Among 15 crystals of space group Cm that contain tellurium, the search looks for one whose band gap comes to 0.423 eV, give or take 0.070 eV, calculating candidates one by one with PBEsol in VASP.

What earlier calculations tell us about the formation energy of the candidates is summarised in this table.

| candidate | formation energy (eV/atom) |
|---|---|
| Be6Te5S | −0.4361 |
| Cd7HgTe8 | −0.3430 |
| ScSbTe2Se | −0.7173 |
| Be3CdTe4 | −0.2873 |
| Cr2CuTe2S2 | −0.3690 |
| Sn4Te3SeS4 | −0.2735 |
| Ge4Te3S5 | −0.1173 |
| CdSnPbTe3 | −0.2978 |
| ZnCdHgTe3 | −0.2997 |
| Ga3InTe2S4 | −0.5372 |
| CdPbTe2 | −0.3127 |
| Cd4HgTe5 | −0.3300 |
| Al4Te2SeS | −0.3223 |
| Ag4TeSe3S2 | −0.0411 |
| Y2Tl2Te3S | −1.1398 |

The choice is guided by a trend seen in earlier results for crystals of space group Cm that contain tellurium: those with a higher formation energy mostly have a smaller band gap.

For Ag4TeSe3S2, the first crystal tried, the result is 0.000 eV. Since the value is below the target, the search moves to a crystal with a lower formation energy, namely Sn4Te3SeS4 (−0.2735 eV/atom), which gives 0.000 eV. The value lies below the target. A lower formation energy is needed, and Be6Te5S, with −0.4361 eV/atom, gives 1.699 eV. A linear estimate places the target at a formation energy of around −0.3140 eV/atom, so the next candidate is CdPbTe2, whose formation energy is −0.3127 eV/atom. It gives 0.000 eV. Drawing a straight line through the two latest results suggests a formation energy of roughly −0.3434 eV/atom. The nearest remaining candidate is Cd7HgTe8, at −0.3430 eV/atom, which yields 0.463 eV. This result is close enough to the target of 0.423 eV, which makes this crystal the one sought.